I search for the pressure that brings the band gap of LiZnP (half-Heusler) to 1.788 eV ± 0.010 eV, calculating with G0W0@PBE in VASP 6.6.1. Before these calculations, all structures were relaxed with PBEsol. Runs are available at 0, 3, 6 and 12 GPa and at no other settings.

At 6 GPa, the result is 1.679 eV.

The value is below the target. To find the direction, I run a second point at 3 GPa, which gives 1.733 eV.

Drawing a straight line through the last two results puts the target near -0.1 GPa. At 0 GPa, the nearest setting, I obtain 1.786 eV.

This result lies within the tolerance of the target, and I stop after three runs.